Calculations with VASP 6.6.1 at the PBEsol level are employed to determine the biaxial strain in the (001) plane at which the volume per atom of FeNi2Mo (Pmmm) equals 11.85 Å³ within 0.03 Å³. Calculations are available only at 0, +1, +2 and +3 %, so the answer has to be drawn from these settings.

The opening run is made at +3 % and returns 12.20 Å³.
The result so far was too high, and since stretching a crystal usually gives it more volume, the next run used +1 %, which gave 11.86 Å³.
As this result falls within the tolerance around the target of 11.85 Å³, the search stopped at this point.